The question is which of 16 crystals of space group I-4m2 has a shear modulus of 54.7 GPa, within 6.0 GPa. We calculate the shear modulus one candidate at a time with MACE-MPA-0 in MACE 0.3.16. Here is the mean nearest-neighbour distance of each candidate, taken from earlier calculations:

| candidate | mean nearest-neighbour distance (Å) |
|---|---|
| YCoCuP2 | 2.4251 |
| In3AsP2 | 2.6053 |
| AlIn2As3 | 2.5859 |
| LuCoCuP2 | 2.4058 |
| CaCoNiP2 | 2.4039 |
| ErNiRuSi2 | 2.4970 |
| TiNbCN | 2.1559 |
| Si4Pb | 2.4455 |
| KFeNiAs2 | 2.5469 |
| Mg3Se2S | 2.5443 |
| In5AsP4 | 2.5984 |
| MnCoSb | 2.5397 |
| ZrNiRuSi2 | 2.4544 |
| GaTlAsP | 2.4939 |
| ReMoB2 | 2.0872 |
| Sc2AsPO8 | 1.7269 |

Within crystals of space group I-4m2, the shear modulus is mostly lower when the mean nearest-neighbour distance is larger, based on earlier results. We lean on that here.

We start with Mg3Se2S. Its shear modulus is 18.2 GPa. Too low. Next is CaCoNiP2, whose mean nearest-neighbour distance is smaller at 2.4039 Å, and it gives 66.9 GPa. Linear estimate from the last two results: a mean nearest-neighbour distance of about 2.4391 Å. Among the candidates left, Si4Pb is closest (2.4455 Å) and gives 25.9 GPa. Since the value is too low, we try LuCoCuP2, which has a smaller mean nearest-neighbour distance of 2.4058 Å. Result: 66.8 GPa. Too high. Next is YCoCuP2, whose mean nearest-neighbour distance is larger at 2.4251 Å, and it gives 55.0 GPa. This crystal fits the requirement, which wraps up the search after five runs.